Screening of crystals that contain lutetium by bulk modulus

Calculations with PET-OMAD-S in UPET 0.3.1 were made, one candidate at a time, to find which of 15 crystals that contain lutetium had a bulk modulus of 104 GPa within 5 GPa.

Each candidate's volume per atom, known from previous calculations, is shown in the table below.

| candidate | structure | volume per atom (Å³) |
|---|---|---|
| Ba3Lu2S6 | I4/mmm | 28.2 |
| LuOs2Si2 | I4/mmm | 16.1 |
| LuNi2Sn | Heusler | 15.8 |
| LuBO3 | R-3c | 11.6 |
| LuYPt2Sb2 | P-4m2 | 22.9 |
| Lu2MgC2 | P-3m1 | 14.7 |
| LuCo3B2 | P6/mmm | 10.2 |
| LuRh2 | cubic Laves | 16.8 |
| LuNi2 | cubic Laves | 14.2 |
| LuBi2BrO4 | P4/mmm | 16.9 |
| RbLuTe2 | R-3m | 35.2 |
| LuTlSe2 | R-3m | 26.7 |
| Lu4Ag2AuIr | R-3m | 20.5 |
| LuCu2Si2 | I4/mmm | 14.8 |
| LuN | rock salt | 12.7 |

Among crystals that contain lutetium, earlier results had shown that the bulk modulus was mostly lower where the volume per atom was larger. The candidates were picked with this in mind. First, LuN was calculated: 154 GPa. The value was above the target. A larger volume per atom was needed, and Lu4Ag2AuIr, at 20.5 Å³, gave 100 GPa. This was the crystal that was sought, and the search stopped after two runs.